This section concerns the biaxial strain in the (10-10) plane needed for the volume per atom of SiSn7 (P3m1) to reach 33.0 Å³, within a tolerance of 0.1 Å³. I ran PET-OMAD-S calculations in UPET 0.3.1 at successive settings. Calculations can be carried out only at the following settings: -0.75, 0, +0.75 and +1.5 %.

The initial calculation at 0 % resulted in 32.7 Å³.

It is known that stretching a crystal usually gives it more volume. As my value so far was too low, I moved to +1.5 %, where the calculation gave 33.3 Å³.

The last two runs, joined by a straight line, point to about +0.75 %. At +0.75 %, the closest available setting, I obtained 33.0 Å³.

This meets the target: at +0.75 % the value is 33.0 Å³, reached after three runs.